The target is a bulk modulus of 74.03 GPa, within 7.00 GPa, among 11 crystals that contain gallium. The bulk modulus is obtained for one candidate at a time from PBE calculations in VASP 6.6.1. Earlier calculations provide the volume per atom for each candidate, as given in the following table.

| candidate | structure | volume per atom (Å³) |
|---|---|---|
| AlGaBiSb | Pmm2 | 31.8 |
| Ga2InBSb4 | P3m1 | 28.5 |
| Al3Ga2InP6 | P31m | 21.7 |
| Sc3Al2GaN6 | C2/m | 10.2 |
| GaIn2P3 | Cmc2_1 | 24.4 |
| AlGa3InSb5 | Imm2 | 31.3 |
| AlGa3Bi2P2 | Amm2 | 26.5 |
| ScAl2GaO6 | P-3m1 | 10.3 |
| Ru3GaC | Pm-3m | 13.0 |
| GaInAs2 | R3m | 26.7 |
| Ga5SbP4 | Imm2 | 22.4 |

Earlier results for crystals that contain gallium show that those with a larger volume per atom mostly have a lower bulk modulus. This guides the choice of candidates.

The first crystal calculated is AlGa3Bi2P2, with the result 50.98 GPa.

The result lies below the target. Moving to a smaller volume per atom, the next candidate is GaIn2P3, at 24.4 Å³, and it gives 64.54 GPa.

A straight line through the last two results puts the target at a volume per atom of about 22.9 Å³. Of the remaining candidates, Ga5SbP4 comes nearest (22.4 Å³), and it gives 67.77 GPa.

Having reached the target after three runs, the search ends with this crystal.